# Search over strain along [001] under uniaxial stress for a given density of NiCu5Sn2 (Pmm2)

For NiCu5Sn2 (Pmm2), the strain along [001] under uniaxial stress is sought at which the density equals 9.23 g/cm³ within 0.01 g/cm³. The search uses r2SCAN as implemented in VASP. The available runs are restricted to -1.2, 0, +1.2 and +2.4 %.

At 0 %, the starting point, the result is 9.26 g/cm³.

It is known that stretching a crystal usually lowers its density. With the present value too high, the search therefore moves to +2.4 %, which returns 9.19 g/cm³.

The last two points, joined by a straight line, meet the target at around +1.0 %. Taking the nearest available setting, +1.2 %, the result is 9.23 g/cm³.

That lies within tolerance of the target of 9.23 g/cm³, and the search stops after three runs.

All runs discussed in this section are collected in the table below, in chronological order.

```
strain (%),density (g/cm³)
0,9.26
2.4,9.19
1.2,9.23
```